We search 11 crystals of space group C222 that contain germanium for one with a Young's modulus of 259.3 GPa, within 6.0 GPa. One candidate at a time is calculated with PET-OMat-S in UPET. The following table gives the volume per atom of the candidates, taken from earlier calculations.

| candidate | volume per atom (Å³) |
|---|---|
| Si11Ge | 15.620 |
| Ti2NbGe6 | 16.274 |
| AuPtGe8 | 19.057 |
| ZrTiSi3Ge | 15.991 |
| HfTiNb2Ge8 | 16.772 |
| Ta2NbSi2Ge4 | 15.879 |
| Zr3TiSi4Ge4 | 17.020 |
| TiTaSi3Ge | 14.898 |
| Si2Ge3Sn | 24.318 |
| ZrTi3Si4Ge4 | 15.809 |
| Zr3HfSi4Ge4 | 17.438 |

Earlier results for crystals of space group C222 that contain germanium show that those with a larger volume per atom mostly have a lower Young's modulus. This rule guides the choice of the next candidate. We start with Si2Ge3Sn, which gives 100.7 GPa. Too low. Following the rule of thumb, we pick Zr3HfSi4Ge4, with a smaller volume per atom of 17.438 Å³. The result is 196.7 GPa. To raise the result, we choose a smaller volume per atom. The candidate TiTaSi3Ge (14.898 Å³) gives 263.2 GPa. The value is within the tolerance. This crystal is therefore the one sought, and the search ends after three runs.